Target: a lattice parameter b of 12.495 Å within 0.030 Å for GaIn2As3 (Imm2). Variable: share of In replaced by Al. Calculations: r2SCAN, the unnamed code. Only the settings 0, 25, 50, 75 and 100 % are available for calculation.

Run 1 (100 %): 12.039 Å. The starting setting was at one end of the range, and it fell short. Hence only settings on the opposite side are left, and 75 % is tried next, giving 12.186 Å. The last two runs, joined by a straight line, put the target near 22 %. Run at 25 %, the closest available: 12.484 Å. This is within the tolerance, and the search ends.

The following table gives every run above, in chronological order.

| share replaced (%) | b (Å) |
|---|---|
| 100 | 12.039 |
| 75 | 12.186 |
| 25 | 12.484 |